**Which of the crystals that contain phosphorus has the Debye temperature we want**

Out of 9 crystals that contain phosphorus, which one has a Debye temperature of 711 K, within 20 K? We calculate Debye temperature one candidate at a time with PET-MAD-S 1.6 in UPET 0.3.1. Let's start from what we have: the volume per atom of every candidate, known from earlier calculations.

\begin{tabular}{lr}
\hline
candidate & volume per atom (Å³) \\
\hline
GaIn3SbP3 (Pm) & 26.431 \\
CdPbAsP (I2\_12\_12\_1) & 28.360 \\
AlGaInAsP2 (Pmm2) & 22.895 \\
Cu2AgPSe4 (I-42m) & 21.798 \\
AlB3AsP3 (P3m1) & 14.111 \\
BP (zinc blende) & 11.700 \\
Al2In4As5P (P3m1) & 26.067 \\
LiNbP2 (R-3m) & 17.030 \\
AlGa3SbP3 (Amm2) & 22.401 \\
\hline
\end{tabular}

For crystals that contain phosphorus, a larger volume per atom has mostly gone with a lower Debye temperature in earlier results, so that's a useful guide here.

Our first calculation is for GaIn3SbP3, and it gives 272 K.

Since the result is below the target, we pick LiNbP2 with its smaller volume per atom of 17.030 Å³. That gives 374 K.

Too low. Next is BP, whose volume per atom is smaller at 11.700 Å³, and it gives 1044 K.

From a straight line through the last two results, the target sits at about 14.349 Å³ in volume per atom. Nearest of the remaining candidates is AlB3AsP3 (14.111 Å³), which gives 718 K.

That matches the target of 711 K within the tolerance, so this crystal is the one we wanted.